We search 10 crystals that contain gadolinium for a bulk modulus of 84.6 GPa within 4.0 GPa, calculating each candidate separately with MACE-MPA-0 in MACE 0.3.16. From earlier calculations, the mean nearest-neighbour distance of every candidate is known:

| candidate | structure | mean nearest-neighbour distance (Å) |
|---|---|---|
| LaGdCuO4 | I4mm | 2.17 |
| SmGd | NiAs type | 3.58 |
| GdAg3Si2 | P6/mmm | 2.77 |
| GdLuO3 | P3m1 | 2.26 |
| LaGdV2O8 | I-4m2 | 1.86 |
| GdZnTl | P6_3/mmc | 2.93 |
| GdAlGa2O6 | R3 | 1.96 |
| GdTiSO2 | P4/mmm | 2.20 |
| EuGdO2 | R3m | 2.30 |
| LaGdSi4 | I-4m2 | 2.61 |

In earlier results, crystals that contain gadolinium whose mean nearest-neighbour distance is larger mostly show a bulk modulus that is lower. The choice of candidates relies on this.

The first candidate is SmGd, with a bulk modulus of 39.6 GPa. Too low, so we choose GdAg3Si2, whose mean nearest-neighbour distance is smaller at 2.77 Å. Its result is 82.9 GPa. This crystal reaches the target of 84.6 GPa within the tolerance, and the search stops.